Finding the biaxial strain in the (001) plane that brings ZrHf2TiO8 (C222) to a chosen volume per atom

We look for the biaxial strain in the (001) plane that brings the volume per atom of ZrHf2TiO8 (C222) to 13.60 Å³, within 0.02 Å³, using r2SCAN+D3(BJ) calculations in the unnamed plane-wave code. We can compute the crystal only at 0, +1.2, +2.4 and +3.6 %.

At +1.2 %, the calculation returns 13.48 Å³. The current value is too low. It is known that stretching a crystal usually gives it more volume, so the search shifts to +2.4 % and finds 13.60 Å³. The value falls inside the tolerance around the target, which ends the search after two runs.